In-plane stress of W2MoSi6 (C222) as a function of biaxial strain in the (001) plane

At which biaxial strain in the (001) plane does the in-plane stress of W2MoSi6 (C222) reach -4.517 GPa, within 0.900 GPa? Calculations with PBEsol in GPAW answer this. Runs are possible only at -2, -1, +1 and +2 %.

A run at -2 % comes first. It gives -9.913 GPa. The current value is too low. The next setting follows from physics, because more stretching needs more tensile stress. We choose +1 %. It yields 4.172 GPa. The last two runs, joined by a straight line, hit the target near -0.9 %. The closest available setting is -1 %, which gives -4.671 GPa. This falls within the tolerance of the target value, -4.517 GPa. The search ends after three runs.